# Which biaxial strain in the (001) plane gives AgAuPd6Sn4 (C2/m) the wanted strain normal to the plane

At what biaxial strain in the (001) plane does the strain normal to the plane of AgAuPd6Sn4 (C2/m) come to 1.669 % within 0.300 %? I determined this with PBEsol calculations in VASP 6.6.1. The available runs cover -2, -1, +1 and +2 % and nothing in between.

At +2 % the result is -3.022 %. With the value too low, I used what is known from physics: a crystal that is stretched in a plane usually gets thinner across it. That pointed me to -1 %, and the run gave 1.587 %. This lies close enough to the target of 1.669 %, and I stopped after two runs.